Finding the strain along [001] under uniaxial stress that gives BaBiO3 (C2/m) a chosen volume per atom

To find the strain along [001] under uniaxial stress for which the volume per atom of BaBiO3 (C2/m) is 16.502 Å³ (within 0.010 Å³), I ran a series of PBEsol calculations in GPAW. Only 0, +1.5, +3 and +4.5 % can be used as settings.

At 0 %, the first calculation yields 16.417 Å³. I found the value to be too low. As stretching a crystal usually gives it more volume, the next setting to try was +3 %, and it gave 16.591 Å³.

Drawing a straight line through the two most recent results puts the target at roughly +1.5 %. The nearest setting I can use is +1.5 %. It gives 16.500 Å³. This is within the tolerance of the target, so I stopped the search here.